Using GFN1-xTB in tblite, runs on MoSeS (single layer) are made at several values of biaxial strain in its plane until the minimum optical phonon frequency comes to 99 cm⁻¹, within 1 cm⁻¹. It should be recorded that runs were possible at -3, -1.5, 0, +1.5 and +3 % and at no other settings.

At 0 %, the result was 102 cm⁻¹. The value exceeds the target, and one run alone does not indicate the direction. A second run at +1.5 % gave 99 cm⁻¹. The result agrees with the target of 99 cm⁻¹ within the tolerance, so no further runs are needed. The search took two runs.